Reaching a target volume per atom in PbBiClO2 (Cmcm) by varying the biaxial strain in the (100) plane

The aim is to find the biaxial strain in the (100) plane at which the volume per atom of PbBiClO2 (Cmcm) reaches 18.556 Å³, within 0.040 Å³. Calculations with PBEsol in VASP 6.6.1 are used to answer this. Runs can be performed at -3, -2, -1 and 0 %, and at no settings in between.

The search begins at 0 %, with a result of 19.136 Å³.

At this point the result is too high. It is known that stretching a crystal usually gives it more volume. This points the search toward -1 %, where the value is 18.846 Å³.

A straight line through the last two runs reaches the target at about -2.0 %. The nearest available setting is -2 %, which gives 18.561 Å³.

This meets the target of 18.556 Å³ within the tolerance, so the search stops after three runs.

Each run mentioned above appears in the table that follows, in the order in which it was performed.

| strain (%) | volume per atom (Å³) |
|---|---|
| 0 | 19.136 |
| -1 | 18.846 |
| -2 | 18.561 |